The search covers 11 crystals that contain hafnium. Target: a density of 6.7 g/cm³, within 0.2 g/cm³. Each run is one PBEsol calculation in VASP for one candidate.

The mean atomic mass is already known for each candidate. The table lists it.

```
candidate  structure  mean atomic mass (u)
Hf3C2N          Immm                 95.58
Hf2Si3N5      I4/mmm                 51.13
BaHf2O5         C2/m                 71.79
Zr3Hf3N4          Cm                 86.52
HfTi2VSe8       P2/m                 79.74
HfTiCN            Pm                 63.09
Mg2ZrHfO6       I4/m                 41.43
HfTiTe4         Cmmm                122.79
Hf2TeN2        P-3m1                102.52
Hf2TiSnO8       P3m1                 54.30
HfGa4O8         C2/m                 45.03
```

Earlier results for crystals that contain hafnium give a useful rule. A higher mean atomic mass mostly comes with a higher density. So the mean atomic mass guides the choice.

We calculate Zr3Hf3N4 first. It gives 10.4 g/cm³.

This is too high. So the next crystal should have a lower mean atomic mass. We take Hf2Si3N5, with mean atomic mass 51.13 u. It gives 8.4 g/cm³.

Since the result is too high, we choose a crystal with a lower mean atomic mass. This is Mg2ZrHfO6, at 41.43 u. Its result is 5.6 g/cm³.

From a straight line through the two most recent points, a mean atomic mass of about 45.24 u is expected to meet the target. Among those left, HfGa4O8 (45.03 u) is nearest, and its result is 6.4 g/cm³.

Result: no match. By the search rule and the data so far, the mean atomic mass should lie between 45.03 u and 51.13 u. The remaining candidates all fall outside this range. Closest result: HfGa4O8, with 6.4 g/cm³.